### Picking from crystals that contain silicon by minimum direct gap

Goal: which of 11 crystals that contain silicon has a minimum direct gap of 1.3 eV, within 0.1 eV? Minimum direct gap calculated one candidate at a time, with optPBE-vdW in VASP. Earlier calculations give the mean nearest-neighbour distance of each candidate. They are listed below.

| candidate | mean nearest-neighbour distance (Å) |
|---|---|
| SiGe (R-3m) | 2.422 |
| MgCuAgSiSe4 (I-4) | 2.429 |
| SiSbTe3 (R-3) | 2.633 |
| SiGe3 (P-4m2) | 2.455 |
| ZnCuAgSiSe4 (I-4) | 2.421 |
| SrSiO3 (cubic perovskite) | 2.004 |
| SiPbO3 (cubic perovskite) | 2.033 |
| SiI3 (R-3) | 2.449 |
| SiBPN4 (R3) | 1.502 |
| Zn2SiSnAs4 (I-4) | 2.469 |
| BaSiO3 (cubic perovskite) | 2.074 |

Among crystals that contain silicon, earlier results link a larger mean nearest-neighbour distance to a smaller minimum direct gap in most cases. The choice follows this. Began with Zn2SiSnAs4, which gives 0.2 eV. This is below the target, so a crystal with a smaller mean nearest-neighbour distance is next: BaSiO3, with 2.074 Å. It gives 1.3 eV. That matches the target of 1.3 eV. This is the crystal we looked for.